### Finding the pressure that gives PbTe (rock salt) the wanted shortest interatomic distance

I want to know at which pressure the shortest interatomic distance of PbTe (rock salt) comes to 3.160 Å, within 0.005 Å. To find out, I run LDA calculations in the unnamed code. For this question, I am limited to -2, -1, 0, 0.9, 2.1, 9 and 15 GPa.

My first run is at 0 GPa. The result is 3.190 Å. My result is too high at this point. Since pressure usually brings the atoms closer together, the next setting should be 0.9 GPa. It gives 3.171 Å. The direction was right and the step too small. At 9 GPa, further on, the value is 3.049 Å. From the last two runs, a straight line suggests about 1.63 GPa. I take 2.1 GPa, the nearest available setting, which gives 3.148 Å. I have to stop here without a setting that works. The target, 3.160 Å, falls between the results for 0.9 GPa and 2.1 GPa, and these are adjacent settings. The nearer result belongs to 0.9 GPa (3.171 Å). Linear interpolation gives about 1.47 GPa for the target.